**Selecting from crystals that contain phosphorus by effective hole mass**

Which of 14 crystals that contain phosphorus has an effective hole mass of 0.130 mₑ, to within 0.020 mₑ? Each candidate is calculated in turn with PBEsol+D3(BJ) in GPAW. These calculations start from structures that had already been relaxed with PBE.

The minimum direct gap of each candidate, known from earlier calculations, is listed below.

```
candidate          minimum direct gap (eV)
Ga2AsP (Cm)                           0.80
SrMg2P2 (P-3m1)                       2.08
GaInP2 (P-4m2)                        0.72
Al4GaP5 (I-4)                         1.95
AlGa2AsP2 (P3m1)                      1.19
Al5GaAs4P2 (Cm)                       1.58
Al4B3P7 (Cm)                          0.81
Al2In2SbAs2P (C2)                     0.48
AlInP2 (P-4m2)                        1.51
Na5Sb5P6H2 (Cm)                       0.72
AlIn2As2P (Cm)                        0.40
Al2AsP (Cm)                           1.63
Ga5InP6 (Cm)                          1.02
Au2AsPO8 (C2)                         1.66
```

Earlier results for crystals that contain phosphorus show that those with a larger minimum direct gap mostly have a larger effective hole mass, which guides the choice of candidate. Al2AsP is tried first and gives 0.282 mₑ. As the result is too high, the search moves to a smaller minimum direct gap, choosing AlInP2 (1.51 eV). This gives 0.233 mₑ. The last two results, joined by a straight line, reach the target at a minimum direct gap of approximately 1.26 eV. The next candidate is therefore AlGa2AsP2 (1.19 eV), giving 0.200 mₑ. Drawing a straight line through the two latest results gives a minimum direct gap of about 0.51 eV. Al2In2SbAs2P, with 0.48 eV, is the nearest of those remaining and gives 0.096 mₑ. Since this lies below the target, the next candidate is GaInP2, with a larger minimum direct gap of 0.72 eV. It gives 0.135 mₑ. This is the crystal that matches 0.130 mₑ, so the search finishes here.